The aim of this series of runs is to find the pressure at which the band gap of KNO3 (R3m) reaches 2.93 eV, within 0.01 eV. Each run is a PBEsol calculation in VASP 6.6.1. Calculations in this data set can be run only at 0, 4, 8 and 16 GPa, and no intermediate settings are available.

The initial run is made at 0 GPa and gives 2.97 eV. The search began at one end of the settings, where the result turned out too high. Only one direction was left open after that, and the following run, at 4 GPa, gave 2.93 eV. As this lies within the tolerance of the target, the search ended at this point.